## Finding the biaxial strain in the (111) plane that gives Ni (fcc) a chosen volume per atom

I looked for the biaxial strain in the (111) plane at which the volume per atom of Ni (fcc) reaches 11.268 Å³, within 0.020 Å³, by calculating it with EAM in LAMMPS. Only 0, +0.8, +1.6 and +2.4 % can be used as settings.

The first run, at 0 %, gives 10.904 Å³.
The value so far is too low. Since stretching a crystal usually gives it more volume, I moved to +0.8 %, which gave 11.028 Å³.
Drawing a straight line through the two most recent results puts the target at roughly +2.35 %. The nearest setting I can use is +2.4 %. It gives 11.271 Å³.
The value is within the tolerance, so the search was complete after three runs.

The following table gives the complete sequence of runs described above.

| strain (%) | volume per atom (Å³) |
|---|---|
| 0 | 10.904 |
| 0.8 | 11.028 |
| 2.4 | 11.271 |